Finding the biaxial strain in the (001) plane that gives WMoS4 (Pm) the effective hole mass we want

Here is how I looked for the biaxial strain in the (001) plane that brings the effective hole mass of WMoS4 (Pm) to 0.559 mₑ, within 0.004 mₑ. All runs used r2SCAN in Quantum ESPRESSO. For the geometries, I used structures relaxed with PBE+D3(BJ). For the setting itself, the options are limited to 0, +0.75, +1.5 and +2.25 %.

I started at 0 %, which gave 0.639 mₑ. After the first result came back too high at an end of the range, the search could only go one way. +0.75 % was next in line and returned 0.609 mₑ. A straight line through the last two runs reaches the target at about +2.00 %. The nearest setting available is +2.25 %, which gave 0.558 mₑ. With that, the target of 0.559 mₑ is met within the tolerance, and the search is done.